Among 8 films that contain sodium I want to find one with a surface energy of 0.50 J/m², within 0.02 J/m². The surface energy is computed with PET-MAD-S 1.6+D3(BJ) in UPET for one candidate after another.

From earlier calculations I already know the mean nearest-neighbour distance of each candidate:

<table>
<tr><th>candidate</th><th>crystal structure</th><th>film</th><th>mean nearest-neighbour distance (Å)</th></tr>
<tr><td>NaLi2Sc3N3Cl3(010)</td><td>Cm</td><td>10.0 Å</td><td>2.17</td></tr>
<tr><td>NaF(001)</td><td>rock salt</td><td>11.6 Å</td><td>2.28</td></tr>
<tr><td>Na3Li3I2Cl4(110)</td><td>P2/m</td><td>3.5 Å</td><td>2.43</td></tr>
<tr><td>NaS(11-20)</td><td>P6_3/mmc</td><td>4.5 Å</td><td>2.42</td></tr>
<tr><td>Na6BiSb(11-20)</td><td>P-6m2</td><td>10.7 Å</td><td>3.06</td></tr>
<tr><td>NaSnN(11-20)</td><td>P6_3mc</td><td>6.6 Å</td><td>2.14</td></tr>
<tr><td>Na4ZnCdS4(001)</td><td>I222</td><td>10.9 Å</td><td>2.55</td></tr>
<tr><td>Na2PdC2(11-20)</td><td>P-3m1</td><td>8.9 Å</td><td>1.89</td></tr>
</table>

Earlier results tell me that, for films that contain sodium, the surface energy mostly goes down when the mean nearest-neighbour distance goes up. This guides which candidate I try next. For Na2PdC2(11-20), the first candidate, I find 0.62 J/m². The result is too high. The next candidate should have a larger mean nearest-neighbour distance, so I take NaLi2Sc3N3Cl3(010), with 2.17 Å, and obtain 1.43 J/m². Contrary to what the rule of thumb suggests, NaLi2Sc3N3Cl3(010) is further from the target than before. The mean nearest-neighbour distance alone does not settle the matter, so I go on. Since the value lies above the target, I choose a crystal with a larger mean nearest-neighbour distance. This is Na6BiSb(11-20) (3.06 Å), which gives 0.50 J/m². This is close enough to the target of 0.50 J/m², so I stop here with this crystal after three runs.